Among 13 crystals that contain gallium, we look for a maximum zone-centre phonon frequency without LO shift of 226 cm⁻¹. Anything within 20 cm⁻¹ will do. The maximum zone-centre phonon frequency without LO shift comes from RPBE calculations in SIESTA, done for one candidate after another. From earlier calculations, we have the following values of mean nearest-neighbour distance.

\begin{tabular}{lr}
\hline
candidate & mean nearest-neighbour distance (Å) \\
\hline
Ga3Sb2As (Imm2) & 2.613 \\
Ga3SbAs2 (P3m1) & 2.567 \\
Ga3Sb2P (I-4m2) & 2.606 \\
GaInBiAs (Pmm2) & 2.712 \\
GaIn2As2P (P3m1) & 2.572 \\
GaBi (zinc blende) & 2.846 \\
GaInSe2 (P4/mmm) & 2.931 \\
Ga2Au (antifluorite) & 2.729 \\
ScGaO3 (R3m) & 2.067 \\
GaInCu2O4 (P-3m1) & 1.959 \\
GaAlSb2 (P-4m2) & 2.726 \\
GaAs (zinc blende) & 2.537 \\
Ga2Pt (antifluorite) & 2.633 \\
\hline
\end{tabular}

We can use a trend seen in crystals that contain gallium. Those with a larger mean nearest-neighbour distance mostly have a lower maximum zone-centre phonon frequency without LO shift.

1. We begin with Ga2Pt. Its calculated maximum zone-centre phonon frequency without LO shift is 146 cm⁻¹.
2. To bring the value up, the next candidate has a smaller mean nearest-neighbour distance: GaAs (2.537 Å). The result is 248 cm⁻¹.
3. A linear estimate gives a mean nearest-neighbour distance of about 2.558 Å. We choose Ga3SbAs2, whose mean nearest-neighbour distance of 2.567 Å is the closest remaining. The calculation gives 242 cm⁻¹.

We have found the crystal we were looking for. The search is over.